The aim of this search is to find the strain along [11-20] under uniaxial stress at which the volume per atom of WSeS (P-3m1) reaches 18.693 Å³, within 0.020 Å³. The question is answered with PBE+D3(BJ) calculations in GPAW. It should be kept in mind that the runs are restricted to the settings -1, 0, +1 and +2 %.

As a starting point, a run at 0 % yields 18.574 Å³. So far the value is too low. Since stretching a crystal usually gives it more volume, the next setting should lie on the side that corrects this, and +1 % was chosen. It gave 18.697 Å³. This result lies close enough to the target, so no further runs are needed. Between the runs, an interpolation places the exact value of 18.693 Å³ at about +0.97 %.